### Tuning the formation energy of In8Te2Se3S3 (P3m1) by means of the share of In replaced by Al

The aim here is to find the share of In replaced by Al at which In8Te2Se3S3 (P3m1) has a formation energy of -0.4964 eV/atom, within 0.0070 eV/atom, using MACE-MPA-0+D3(BJ) calculations in MACE. The permitted settings are fixed at 0, 12.5, 50, 75 and 100 %, and no other values can be requested.

The first run, at 0 %, gives -0.4587 eV/atom. The first run used a setting at the end of the available range, and its result was too high. Only settings on one side therefore remain, and the next to try is 50 %, which gives -0.5114 eV/atom. The target lies between the results at 0 % and 50 %, so the next run is at 12.5 %, between the two. It gives -0.4756 eV/atom. Between 12.5 % and 50 %, which are neighbours among the available settings, the result passes through -0.4964 eV/atom without either run landing within the tolerance. The closest result is -0.5114 eV/atom, from 50 %. Interpolating linearly gives an estimate of about 34 %.